We look for an electron affinity of 4.78 eV, within 0.10 eV, among 9 films that contain nitrogen. One crystal is calculated at a time. The method is WC, and the program is Quantum ESPRESSO. Before these calculations, all structures had been relaxed with PBEsol. Earlier calculations give the band gap for every candidate. They are listed here.

```
candidate        crystal structure                    film  band gap (eV)
AlN(110)               zinc blende                   7.7 Å          2.297
Sc4AlN5(110)                  C2/m                   8.8 Å          0.691
In2PN(11-20)                  P3m1                   9.5 Å          0.314
BN(10-10)                 wurtzite                  11.0 Å          3.766
SiGeN2O(010)                    Cm                   8.9 Å          1.956
GaIn3N4(010)                    Cm                   8.6 Å          0.573
GaAlN2(110)                      –  8 Å, Al at the surface          0.979
ScAlN2(11-20)                 P3m1                  10.0 Å          2.238
La2Si3N4O3(100)            P-42_1m                   3.9 Å          2.663
```

Candidates are chosen with one trend in mind. In earlier results for films that contain nitrogen, those with a larger band gap mostly show a smaller electron affinity. For La2Si3N4O3(100), the first candidate, the electron affinity is 1.84 eV. This lies below the target. Next is In2PN(11-20), whose band gap is smaller, at 0.314 eV. Its result is 4.73 eV. This crystal meets the target. No further candidates were checked.